The target is a band gap of 2.206 eV, with a tolerance of 0.100 eV. The candidates are 14 crystals that contain gallium. The band gap comes from PBE+D3(BJ) calculations in Quantum ESPRESSO, one crystal at a time. PBEsol was used for the preceding structure relaxation. For all candidates, the mean atomic mass is known in advance. It is listed here.

```
candidate          mean atomic mass (u)
AlGaIn2Sb4 (I-4)                    102
GaInAs2 (R3m)                        84
Ga4Sb3N (P-4m2)                      82
Al2GaInO6 (R3)                       33
Ga2CdS4 (I-4)                        54
GaIn3As2N2 (P3m1)                    74
AlGa4In2P7 (Imm2)                    54
GaIn4As5 (Cm)                        90
Cs2NaGaCl6 (R-3m)                    57
AlGaO3 (C2/m)                        29
AlGaIn2O6 (R3)                       42
Ga3SbAs2 (P3m1)                      80
AlGa5As2P4 (Cm)                      54
GaInSb2 (I-42d)                     107
```

The choice is guided by earlier results for crystals that contain gallium. In these, a higher mean atomic mass mostly comes with a smaller band gap.

The search starts with GaInSb2. The result is 0.000 eV.

Below the target. The search turns to GaIn3As2N2, whose mean atomic mass is 74 u, a lower value. Its result is 0.000 eV.

The value falls short. Moving to a lower mean atomic mass, the next candidate is Al2GaInO6 (33 u). It gives 3.280 eV.

A straight line through the last two results puts the target at a mean atomic mass of about 46 u. Of the candidates left, AlGaIn2O6 comes nearest, with 42 u. It gives 2.219 eV.

That is close enough to 2.206 eV. This crystal is the one looked for.